The task: find, among 8 crystals of space group P4/mmm that contain bismuth, a crystal whose elastic constant C33 is 50 GPa within 9 GPa. We run PBE in the unnamed plane-wave code, one candidate at a time. Earlier calculations give the formation energy of each candidate. The table below lists them.

| candidate | formation energy (eV/atom) |
|---|---|
| LiTi2BiO6 | −2.33 |
| LiSn2BiO6 | −1.34 |
| NaBi | −0.30 |
| K6BiAs | −0.31 |
| Ba2NbBiO6 | −2.33 |
| LiGe2BiO6 | −1.39 |
| Li6BiAs | −0.60 |
| K2TaBiO6 | −1.83 |

The choice follows a trend seen for crystals of space group P4/mmm that contain bismuth. Earlier results show that a higher formation energy mostly comes with a lower elastic constant C33. We start with LiSn2BiO6: 273 GPa. Too high. We move to a higher formation energy and take NaBi, with −0.30 eV/atom, which gives 47 GPa. That matches the target 50 GPa within the tolerance, so this is the crystal we wanted.